For MnFeCo2Ni4 (C2/m), a density of 9.218 g/cm³ is wanted, within 0.008 g/cm³. The strain along [001] under uniaxial stress that gives it is found from PBEsol calculations in VASP 6.6.1. Available settings: -3.6, -2.4, -1.2 and 0 %. No other settings can be run.

The first run is made at -2.4 %. It gives 9.161 g/cm³.

-3.6 % is chosen next. The reason is that the current value is too low and stretching a crystal usually lowers its density. The run at -3.6 % gives 9.212 g/cm³. This lies within the tolerance of the target. The search is finished after two runs.